**Finding a target electron affinity among films with (001) faces**

Calculations with PBEsol in VASP, one candidate at a time, should find which of 15 films with (001) faces has an electron affinity of 2.1 eV within 0.1 eV. The following table collects the band gap of the candidates, as earlier calculations give it.

| candidate | crystal structure | film | band gap (eV) |
|---|---|---|---|
| TaSeN(001) | P2_1/c | 11.2 Å | 0.170 |
| TaCuS3(001) | Pnma | 5.8 Å | 0.352 |
| LiMgN(001) | Pnma | 7.5 Å | 0.155 |
| LaTaO4(001) | P2_1/c | 3.8 Å | 4.234 |
| LaGaO3(001) | Pnma | 5.5 Å | 2.507 |
| TaAlO4(001) | C2/m | 18.4 Å | 3.809 |
| LiScO2(001) | P4_12_12 | 8.2 Å | 3.455 |
| PtSb2(001) | Pa-3 | 6.5 Å | 0.166 |
| SiGe(001) | C2/c | 8.3 Å, H-capped | 1.353 |
| HfTiO4(001) | P2/c | 10.1 Å | 2.190 |
| GeTe(001) | rock salt | 4.3 Å | 0.344 |
| ZrTiO4(001) | C2/m | 14.5 Å | 2.889 |
| LiF(001) | rock salt | 4.0 Å | 6.893 |
| Sc2SnO5(001) | Cmcm | 10.4 Å | 3.332 |
| KSbS2(001) | C2/c | 11.7 Å | 1.218 |

Among films with (001) faces, a larger band gap mostly goes with a smaller electron affinity, as earlier results show. The search uses this to choose its candidates.

A first calculation for LiScO2(001) yields 1.6 eV. Since the value is too low, we choose LaGaO3(001), with a smaller band gap of 2.507 eV. The calculation gives 2.9 eV. The last two points, on a straight line, place the target near a band gap of 3.090 eV. We choose ZrTiO4(001), whose band gap of 2.889 eV comes closest, and obtain 4.0 eV. Here the rule of thumb fails: ZrTiO4(001) moves away from the target, which shows that the band gap is only part of the picture. Since the value is too high, we choose Sc2SnO5(001), with a larger band gap of 3.332 eV. The calculation gives 2.1 eV. The crystal thus fulfils the condition, and the search ends after four runs.